# Finding the biaxial strain in its plane that gives MgSnO2 (single layer) a chosen band gap

The goal is the biaxial strain in its plane at which MgSnO2 (single layer) has a band gap of 4.034 eV, to within 0.005 eV. Each run uses GLLB-SC in GPAW 26.7.0. The structures were relaxed beforehand with r2SCAN. Only -2, -1, 0, +1 and +2 % are open to calculation.

The first setting tried is 0 %. It yields 4.002 eV. The value is too low, and one point gives no direction. A second run at −1 % gives 3.983 eV. The linear estimate from the last two runs is about +1.7 %. We take +2 %, the nearest available, and obtain 4.034 eV. The target is 4.034 eV, and this result lies within the tolerance. We stop here.